This example searches among 11 crystals that contain nitrogen. The goal is a Young's modulus of 74.70 GPa, within 10.00 GPa. Each run calculates one candidate with PET-OMat-S in UPET.

Start with what is known. Earlier calculations give the following formation energies for the candidates.

| candidate | structure | formation energy (eV/atom) |
|---|---|---|
| AlIn6As5N2 | Cm | -0.095 |
| HfNbN2 | P-6 | -1.356 |
| MgSnN2 | P-6m2 | -0.243 |
| Ta7NbN8 | P-6m2 | -1.099 |
| SmTi2AlN | P4/mmm | -0.759 |
| Ti2NbCN2 | I4/mmm | -1.304 |
| Al2GaIn2N5 | C2 | -0.639 |
| Sc4GaN5 | I4/m | -1.550 |
| Ge2SiN4 | Cc | -0.378 |
| AlSbAsN | P3m1 | 0.045 |
| Nb4VC2N3 | Cm | -0.787 |

What do earlier results tell us? For crystals that contain nitrogen, the Young's modulus is mostly lower when the formation energy is higher. We pick candidates with this in mind.

1. The search begins with Ge2SiN4, which gives 293.03 GPa.
2. Too high. We move to a higher formation energy and choose AlSbAsN (0.045 eV/atom). This gives 40.55 GPa.
3. Draw a straight line through the last two points. It meets the target near a formation energy of -0.012 eV/atom. The closest remaining candidate is AlIn6As5N2 (-0.095 eV/atom). The result is 76.83 GPa.

This matches the target of 74.70 GPa, so this crystal is the answer.